# Among crystals that contain germanium, a crystal with a given mean nearest-neighbour distance

Which of 12 crystals that contain germanium has a mean nearest-neighbour distance of 2.42 Å, within 0.04 Å? The mean nearest-neighbour distance is calculated with PBEsol in SIESTA 5.4.2 for one candidate at a time.

Already known for each candidate is the mean atomic mass, given in the following table.

```
candidate          mean atomic mass (u)
GeSe (rock salt)                  75.80
InGeBiS4 (I-4m2)                  74.95
TiNi3Si3Ge (Pm)                   47.60
TiSi2GeO8 (P3m1)                  25.39
Si5GeSn2 (Cm)                     56.31
GeO2 (Pbcn)                       34.88
ZrW3Si7Ge (I4mm)                  76.00
Ba2GeTeSe2S (Pm)                  94.98
Co2Pt2Si3Ge (Pm)                  83.11
Hf2SiGeO8 (I-4m2)                 48.81
W2MoSi5Ge (C2)                    75.19
SiGe (P3m1)                       50.36
```

Earlier results for crystals that contain germanium show that those with a higher mean atomic mass mostly have a larger mean nearest-neighbour distance, which guides the choice among these candidates.

First comes W2MoSi5Ge, with a mean nearest-neighbour distance of 2.57 Å. With the result above the target, InGeBiS4 is chosen for its lower mean atomic mass of 74.95 u. It gives 2.67 Å. With InGeBiS4, the result moved further from the target, against the guide, so the mean atomic mass alone does not settle the matter. The search goes on. Since the result is too high, the next candidate has a lower mean atomic mass. This is Si5GeSn2, at 56.31 u, and it gives 2.45 Å. The crystal thus meets the target within the tolerance, and the search ended.